This entry searches 10 crystals of space group I4/m for one whose formation energy is -2.4525 eV/atom to within 0.1000 eV/atom. Candidates are calculated one after another with LDA, using SIESTA. For each candidate the volume per atom is already known from earlier calculations, and these values are collected in the following table.

| candidate | volume per atom (Å³) |
|---|---|
| Ag4Rh | 15.518 |
| CoAg4 | 15.033 |
| NiAg4 | 14.921 |
| Mg5TeSe4 | 21.099 |
| ScCd4 | 19.630 |
| Sr2RuSnO6 | 12.431 |
| Sr2LiReO6 | 11.505 |
| Sr2TiSnO6 | 12.263 |
| Sr2SnPbO6 | 13.754 |
| Ag4Ru | 15.562 |

Earlier results for crystals of space group I4/m show that those with a larger volume per atom mostly have a higher formation energy, and this guides the choice of candidates. The search opens with Sr2LiReO6, for which the result is -2.9430 eV/atom. To bring the result up, a crystal with a larger volume per atom is needed, and Sr2RuSnO6, with a volume per atom of 12.431 Å³, gives -2.4077 eV/atom. This meets the target of -2.4525 eV/atom within the tolerance, so this crystal is the match, after two runs.